The aim is to find the biaxial strain in the (001) plane at which the density of AlIn3N4 (Pm) reaches 6.389 g/cm³, within 0.020 g/cm³. Calculations with PBEsol in VASP 6.6.1 answer this. Each calculation must use one of the settings -3, -1.5, 0, +1.5 and +3 %. Settings outside this list are not available.

The search begins at +3 %, which gives 6.076 g/cm³. The value obtained so far was too low. It is known that stretching a crystal usually lowers its density. The next run therefore used +1.5 %, on the side this points to. It gave 6.184 g/cm³. A linear estimate puts the target at roughly -1.3 %. The nearest setting, -1.5 %, gives 6.403 g/cm³. The search is complete after three runs. At -1.5 %, the value is 6.403 g/cm³.